### SiGe (wurtzite): setting the density with the share of Si replaced by Sn

Using r2SCAN in the unnamed plane-wave code, we look for the share of Si replaced by Sn that brings the density of SiGe (wurtzite) to 4.88 g/cm³, with a tolerance of 0.08 g/cm³. The available settings are limited to 0, 33.3, 50, 83.3 and 100 %.

Starting at 83.3 %, the result is 5.36 g/cm³. That is too high, and a single run doesn't tell us which way to go, so a second run is made at 100 %. It gives 5.53 g/cm³. A straight line through the last two runs reaches the target at about 36 %. The nearest setting available is 33.3 %, which gives 4.64 g/cm³. The last two runs, joined by a straight line, put the target at roughly 51 %. At 50 %, the closest setting to that, the result is 4.92 g/cm³. That is within the tolerance, so the search ends here.

To close this part, the table below shows each of the runs in turn, in the order they were made.

```
share replaced (%)  density (g/cm³)
83.3                           5.36
100                            5.53
33.3                           4.64
50                             4.92
```